Finding the pressure that gives BaPbNCl (Pmm2) a chosen lattice parameter b

This search uses vdW-DF3-opt1 in Quantum ESPRESSO to find the pressure at which BaPbNCl (Pmm2) reaches a lattice parameter b of 5.6526 Å within 0.0090 Å. The calculations can only be run at the following settings: 0, 1.5, 3, 4.5 and 6 GPa.

Our first calculation is at 3 GPa. The result is 5.5581 Å.

The result so far is too low. Since pressure usually shortens the lattice parameters, the next setting should lie on the side that corrects this, so we ran 0 GPa, which gave 5.6511 Å. This meets the target within the tolerance, and the search stops here. All together, two runs were made.